# Finding a crystal with a chosen formation energy among crystals of space group Cm

The aim is to find, among 15 crystals of space group Cm, one whose formation energy comes to -0.4713 eV/atom, within 0.1000 eV/atom. I ran PBE in VASP for one candidate at a time.

Earlier calculations give the volume per atom for all candidates. I list them below.

| candidate | volume per atom (Å³) |
|---|---|
| Ge2BiSbTe4Se | 32.27 |
| Al2Cd3SnO8 | 12.76 |
| ScAl3O6 | 9.93 |
| Cd6TeSe4S | 30.19 |
| GaAlAs2 | 23.65 |
| BaSrZrRuO6 | 13.83 |
| Mg10Al3Sn | 22.02 |
| AlInB6Sb4P4 | 17.59 |
| Si2GeSn5 | 30.51 |
| FeCoB | 8.86 |
| LaAlO3 | 14.64 |
| ZnCdCu4O6 | 12.82 |
| Al3In3Bi2SbAs3 | 30.67 |
| Ge2Sb2Te2Se2S | 29.66 |
| Al8SbP7 | 21.87 |

I chose candidates using a trend from earlier results for crystals of space group Cm. Within this group, a larger volume per atom is mostly accompanied by a higher formation energy. The first candidate was ZnCdCu4O6. Its formation energy came out as -0.6249 eV/atom. That is too low, so I moved to a crystal with a larger volume per atom: BaSrZrRuO6, at 13.83 Å³. It gave -2.4423 eV/atom. BaSrZrRuO6 did not follow the rule of thumb: its result moved away from the target. So the volume per atom is only part of the picture, and the search continued. To bring the value up, I turned to a crystal with a larger volume per atom. That was Ge2Sb2Te2Se2S, at 29.66 Å³, which gave -0.1203 eV/atom. That is too high, so I moved to a crystal with a smaller volume per atom: GaAlAs2, at 23.65 Å³. It gave -0.4152 eV/atom. That matches the target of -0.4713 eV/atom within the tolerance, which makes this crystal the one sought. The search took four runs.